Searching films with (110) faces that contain oxygen for a wanted ionisation energy

The task is to find a crystal with an ionisation energy of 6.468 eV among 11 films with (110) faces that contain oxygen. A result within 0.100 eV counts. We run PBE in SIESTA 5.4.2, one candidate at a time. Keep in mind where the structures come from. They were relaxed earlier with PBEsol.

We already know the band gap of every candidate from earlier calculations. Here they are.

\begin{tabular}{lrrr}
\hline
candidate & crystal structure & film & band gap (eV) \\
\hline
AlGaO3(110) & C2/m & 11.6 Å & 1.945 \\
TiO2(110) & C2/m & 10.7 Å & 2.784 \\
HfSiO4(110) & I4\_1/amd & 9.3 Å & 4.493 \\
SiGeO4(110) & I4\_1md & 6.5 Å & 2.865 \\
Mg2ZnSnO4(110) & I4mm & 4.3 Å & 2.114 \\
Mg3ZnO4(110) & P4/mmm & 6.3 Å & 2.615 \\
VCrO4(110) & Cmcm & 4.6 Å & 0.417 \\
Mg2ZnCdO4(110) & P4mm & 11.0 Å & 1.175 \\
LuNbO4(110) & I4\_1/amd & 7.6 Å & 3.576 \\
MgO(110) & rock salt & 11.9 Å & 2.182 \\
Mg2As2O7(110) & C2/m & 10.2 Å & 3.402 \\
\hline
\end{tabular}

We can use a trend seen in films with (110) faces that contain oxygen. Those with a larger band gap mostly have a higher ionisation energy.

First up: TiO2(110). We get an ionisation energy of 7.196 eV. Since the value exceeds the target, the next candidate should have a smaller band gap. This is MgO(110), at 2.182 eV, which yields 4.348 eV. A linear estimate from the last two results points to a band gap near 2.630 eV. The closest remaining candidate is Mg3ZnO4(110), with 2.615 eV. Its result is 4.607 eV. The search is over, and it found no match. Keep in mind what the rule told us. The wanted band gap lies between 2.615 eV and 2.784 eV. Every untried candidate falls outside this range. For reference, TiO2(110) gave the closest result, 7.196 eV.